We search for the thickness of a film with (100) faces that brings the ionisation energy of ZnGeN2 (Pna2_1) to 5.533 eV within 0.010 eV, using PBEsol in GPAW. Runs are available at 5.4, 8.2, 10.9 and 13.6 Å and at no other setting.

A first calculation at 10.9 Å gives 5.561 eV. This is too high, and one run does not show which way to go, so we try 8.2 Å next. It gives 5.589 eV.

The value moves away from the target, so the next run lies on the other side, at 13.6 Å, and yields 5.526 eV. At 13.6 Å, we obtain 5.526 eV, within the tolerance of the target, after three runs.